We look for a crystal among 9 films that contain zinc whose surface energy is 0.75 J/m², to within 0.01 J/m². Each candidate is calculated in turn, using Stillinger-Weber in LAMMPS. Earlier calculations provide one mean nearest-neighbour distance per candidate. The table lists these values.

| candidate | crystal structure | film | mean nearest-neighbour distance (Å) |
|---|---|---|---|
| Zn5Te3Se2(11-20) | R3m | 8.4 Å | 2.544 |
| ZnCdTe2(11-20) | R3m | 9.0 Å | 2.681 |
| Zn5TeSe2S2(100) | I-4m2 | 8.1 Å | 2.424 |
| Zn5SeS4(100) | Imm2 | 7.7 Å | 2.358 |
| ZnS(10-10) | wurtzite | 13.3 Å | 2.340 |
| Zn3TeSeS(010) | Cm | 8.2 Å | 2.429 |
| CdZnS2(11-20) | R3m | 11.8 Å | 2.386 |
| ZnCdTeSe(11-20) | P3m1 | 8.7 Å | 2.547 |
| ZnCdSeS(11-20) | R3m | 6.0 Å | 2.432 |

The choice of candidates follows a trend seen in earlier results for films that contain zinc. In these, a larger mean nearest-neighbour distance usually comes with a lower surface energy.

The calculation for CdZnS2(11-20) comes first. It yields 1.01 J/m². The result exceeds the target. So we choose ZnCdTeSe(11-20), whose mean nearest-neighbour distance is larger at 2.547 Å. Its result is 0.75 J/m². This is the crystal that was looked for. No further candidates need to be checked.